The biaxial strain in the (100) plane at which the volume per atom of HfTiN2 (P4/mmm) comes to 10.878 Å³, within 0.010 Å³, is sought. Calculations were performed with PET-OMat-S in UPET 0.3.1. No settings other than -1, -0.5, 0, +0.5 and +1 % were considered in the calculations.

A first run is made at 0 %. It gives 10.778 Å³. The next run used +1 %, which gave 10.912 Å³. This setting was chosen on the side indicated by physics, since stretching a crystal usually gives it more volume and the preceding value was too low.

Since the target falls between the results at 0 % and +1 %, the next run is made at +0.5 %, between the two. It yields 10.845 Å³. Although 10.878 Å³ is bracketed by the results for +0.5 % and +1 %, which are neighbouring settings, neither result is close enough to it. No finer setting is available. The best result is 10.845 Å³, for +0.5 %, and linear interpolation puts the target at about +0.75 %.